Runs at different values of the pressure were performed with PET-OMAD-S in UPET in order to bring the volume per atom of YOs2ReSi2 (Cmmm) to 15.758 Å³, within 0.020 Å³. Runs are possible at 0, 1.5, 3, 4.5 and 6 GPa only, and no other settings were considered.

The search is started at 1.5 GPa, which yields 15.947 Å³. It is known that pressure lowers the volume per atom. With the value so far too high, 4.5 GPa was therefore calculated next, giving 15.747 Å³.

The result therefore agrees with the target of 15.758 Å³ within the tolerance, so no further runs were made. In total, two runs were required. An interpolation between the runs places the exact value of 15.758 Å³ at about 4.34 GPa.